We vary the thickness of a film with (110) faces for GaAlN2 (P4/mmm). The goal is a mean nearest-neighbour distance of 2.054 Å, within 0.001 Å. The calculations use PBEsol in Quantum ESPRESSO. Settings in between cannot be run. The allowed settings are 6.2, 10.3, 14.5 and 18.6 Å.

The first run is at 6.2 Å. It gives 2.041 Å. The first run used the setting at one end of the range, and its result was too low. Only settings on one side of it are left. The next run uses 14.5 Å. It gives 2.054 Å. The tolerance is met. The search took two runs in total.